Which of 10 crystals of four elements has a minimum direct gap of 2.30 eV, within 0.10 eV? The minimum direct gap is calculated with evGW0@PBEsol in VASP, one candidate at a time. The structures used here were relaxed with r2SCAN in advance.

Each candidate's mean atomic mass is known beforehand, as listed below.

```
candidate,structure,mean atomic mass (u)
Ga2BAs2P,Imm2,55.18
HfSi2GeO8,Pm,36.27
Ba2ZrTiO6,P4/mmm,50.97
AgGeBO4,I-4,36.47
Na2BiSbO4,C2,55.09
K2BiSbO4,C2,59.12
ZrSi2GeO8,Pm,29.00
AlGaIn2P4,R3m,56.28
Cs2BiSbO4,C2,82.57
BaGaBO4,Pnma,40.27
```

Earlier results show a pattern for crystals of four elements. Those with a higher mean atomic mass mostly have a smaller minimum direct gap, which guides the next pick.

The first candidate is Ga2BAs2P. Its minimum direct gap comes out at 1.33 eV. Too low. Next comes BaGaBO4, with a lower mean atomic mass of 40.27 u, giving 5.82 eV. A linear estimate gives a mean atomic mass of about 51.96 u. The closest remaining candidate is Ba2ZrTiO6, at 50.97 u, with 4.10 eV. That is too high, so a crystal with a higher mean atomic mass is next: Na2BiSbO4, at 55.09 u. It gives 2.27 eV. With this result the search is complete: this crystal meets 2.30 eV.